## A target elastic constant C12 among crystals that contain oxygen

Which of 9 crystals that contain oxygen has an elastic constant C12 of 91 GPa, within 1 GPa? We calculate the elastic constant C12 for one candidate at a time with PBEsol+U in SIESTA 5.4.2.

The following table summarises what earlier calculations tell us about the volume per atom of each candidate.

| candidate | volume per atom (Å³) |
|---|---|
| GaInCu2O4 (P-3m1) | 12.5 |
| NiO (R-3m) | 9.1 |
| SnO (rock salt) | 16.2 |
| ZrGeO4 (I-4m2) | 12.7 |
| CaTiO3 (cubic perovskite) | 11.6 |
| SrTiO3 (cubic perovskite) | 12.1 |
| ZnO (rock salt) | 9.6 |
| GaIn2Cu3O6 (P-3m1) | 13.0 |
| ScIn2Cu3O6 (P-3m1) | 13.5 |

For crystals that contain oxygen, earlier results suggest that the elastic constant C12 is mostly lower where the volume per atom is larger. We let this guide the search.

For the first candidate, ScIn2Cu3O6, the calculation gives 74 GPa. The result is below the target, so we pick a crystal with a smaller volume per atom. CaTiO3, at 11.6 Å³, gives 91 GPa. With this result inside the tolerance, the search has found its crystal after two runs.